Finding a target maximum atomic spin moment among films with (11-20) faces

Which of 10 films with (11-20) faces has a maximum atomic spin moment of 0.76 μB, within 0.09 μB? We calculate the maximum atomic spin moment with PBEsol in Quantum ESPRESSO 7.5, one candidate at a time. Earlier calculations give the mean nearest-neighbour distance of each candidate:

| candidate | crystal structure | film | mean nearest-neighbour distance (Å) |
|---|---|---|---|
| CrPtTe2(11-20) | P-3m1 | 4.2 Å | 2.6494 |
| FeCo2(11-20) | P-3m1 | 4.9 Å | 2.3761 |
| ZnCoSO(11-20) | P3m1 | 3.4 Å | 1.9382 |
| Cr2SbTe(11-20) | P-6m2 | 6.0 Å | 2.6579 |
| CoCuPt(11-20) | P3m1 | 6.6 Å | 2.4365 |
| Ni(11-20) | hcp | 7.3 Å | 2.3571 |
| CoRh(11-20) | WC type | 9.2 Å | 2.4666 |
| NbVN2(11-20) | P-6m2 | 5.7 Å | 1.9879 |
| CoCu(11-20) | WC type | 7.4 Å | 2.3629 |
| Co3Si2(11-20) | P-6m2 | 3.8 Å | 2.2788 |

Earlier results on films with (11-20) faces guide the selection. Where the mean nearest-neighbour distance is larger, the maximum atomic spin moment is mostly larger as well. The first candidate is NbVN2(11-20), with a maximum atomic spin moment of 0.46 μB. Since the value is too low, we choose Co3Si2(11-20), whose mean nearest-neighbour distance is larger at 2.2788 Å. Its result is 0.69 μB. This crystal meets the target of 0.76 μB. The search ends after two runs.